Target transverse strain of TiN (rock salt): search over strain along [001] under uniaxial stress

The strain along [001] under uniaxial stress at which the transverse strain of TiN (rock salt) comes to 0.165 %, within 0.030 %, is sought. Calculations were performed with LDA in CP2K. No settings other than -2, -1, +1 and +2 % were considered in the calculations.

The search is started at +2 %, where -0.312 % is obtained. The next run used -1 %, which gave 0.165 %. This setting was chosen on the side indicated by physics, since a crystal that is stretched in one direction usually shrinks across it and the preceding value was too low. The deviation from the target is within the tolerance. The search was therefore closed.